Finding the share of Pt replaced by Ni that gives TiPtGe (half-Heusler) a wanted lattice parameter a

For TiPtGe (half-Heusler), we look for the share of Pt replaced by Ni that brings the lattice parameter a to 5.6694 Å, within 0.0200 Å. Each setting is calculated with HISS, using the unnamed code. The available settings are 0, 25, 50, 75 and 100 %. Runs at other values are not possible.

A first calculation at 0 % gives 5.9077 Å.
First run: extreme setting, value too high. Only the settings on one side remain, so 25 % comes next. Result: 5.8319 Å.
A linear estimate through the two latest runs points to about 79 %. Taking the nearest setting, 75 %, we obtain 5.6694 Å.
The result falls within the tolerance. No further runs are needed.

The table below lists all runs described above, in the order in which they were made.

| share replaced (%) | a (Å) |
|---|---|
| 0 | 5.9077 |
| 25 | 5.8319 |
| 75 | 5.6694 |